Finding the pressure that gives ZnPbTeS (P4/mmm) a target volume per atom

For ZnPbTeS (P4/mmm), we search for the pressure that gives a volume per atom of 27.1 Å³ within 0.1 Å³, using optB88-vdW in CP2K. Runs exist only at the following settings: 0, 0.5, 1 and 1.5 GPa.

At 0.5 GPa, the first calculation yields 26.8 Å³.

Because the value is too low and pressure lowers the volume per atom, the search chooses 0 GPa next. That run returns 27.1 Å³. That matches the target of 27.1 Å³ within the tolerance, and the search ends after two runs.